**Scandium-doped crystals that contain nitrogen: search for a set maximum gap near the Fermi level**

The target was a maximum gap near the Fermi level of 0.52 eV, within 0.10 eV, among 13 scandium-doped crystals that contain nitrogen. Each candidate was calculated separately with PBEsol in VASP 6.6.1. Earlier calculations had already given the distance to the site's neighbours of every candidate. These values were as follows.

| candidate | crystal structure | defect | mean distance to neighbours (Å) |
|---|---|---|---|
| Zr3Ge3N8 | R3 | Sc-doped, cell of 28 atoms | 2.0957 |
| GaAlN2 | P3m1 | Sc-doped, cell of 32 atoms | 2.0419 |
| GaN | wurtzite | Sc-doped, cell of 36 atoms | 2.0567 |
| Al2Ga3InN6 | Pm | Sc-doped, cell of 24 atoms | 2.0590 |
| Al2GaIn3N6 | P3m1 | Sc-doped, cell of 36 atoms | 2.0614 |
| AlBN2 | P3m1 | Sc-doped, −2% biaxial strain in the (0001) plane, cell of 32 atoms | 1.9473 |
| GaAl3N4 | Pm | Sc-doped, cell of 32 atoms | 2.0417 |
| YGaN2 | P-4m2 | Sc-doped, cell of 32 atoms | 2.0837 |
| Al5GaN6 | P3m1 | Sc-doped, cell of 48 atoms | 2.0315 |
| Al5Ga3N8 | Pm | Sc-doped, cell of 32 atoms | 2.0596 |
| SrHfC3N6 | R3 | Sc-doped, cell of 44 atoms | 2.2655 |
| AlN | wurtzite | Sc-doped, cell of 36 atoms | 2.0459 |
| Al2GaN3 | Cm | Sc-doped, cell of 36 atoms | 2.0515 |

Among scandium-doped crystals that contain nitrogen, a larger distance to the site's neighbours had mostly gone with a smaller maximum gap near the Fermi level in earlier results, and the candidates were chosen accordingly. The first candidate, Sc-doped AlBN2, gave a maximum gap near the Fermi level of 2.76 eV. A result that high called for a larger distance to the site's neighbours. The next candidate, Sc-doped YGaN2, with a distance to the site's neighbours of 2.0837 Å, gave 0.58 eV. This was the crystal that had been looked for, and the search ended.